Calculations with PBEsol, run in Quantum ESPRESSO, are used to find the thickness of a film with (11-20) faces that brings the minimum direct gap of Zn3HgS4 (P3m1) to 1.6 eV, allowing 0.1 eV either way. Only certain settings are open to the calculations here, namely 3.9, 5.8, 7.7 and 9.6 Å.

The first run, at 7.7 Å, gives 1.9 eV. This is above the target, but one run alone cannot say in which direction to move. A second run at 5.8 Å gives 2.1 eV. Since the result moved the wrong way, 9.6 Å, on the opposite side, comes next, with 1.6 eV. That is within the tolerance, so the search stops here.